The aim is to find the isotropic strain at which the width of the top valence band of ZnGeAs2 (chalcopyrite) reaches 1.67 eV, within 0.01 eV. This is determined by a series of PBEsol calculations in the unnamed code. Within this study, a crystal can be evaluated at -2.25, -1.5, -0.75 and 0 % only.

The initial setting is 0 %. This gives 1.50 eV. The first run used the extreme setting, and the value it gave is too low. Only settings on one side of the range remain, so −1.5 % is tried next. It gives 1.61 eV. A straight line through the last two results reaches the target at about −2.32 %. The nearest available setting, −2.25 %, gives 1.67 eV. This value satisfies the tolerance, and the search therefore ends.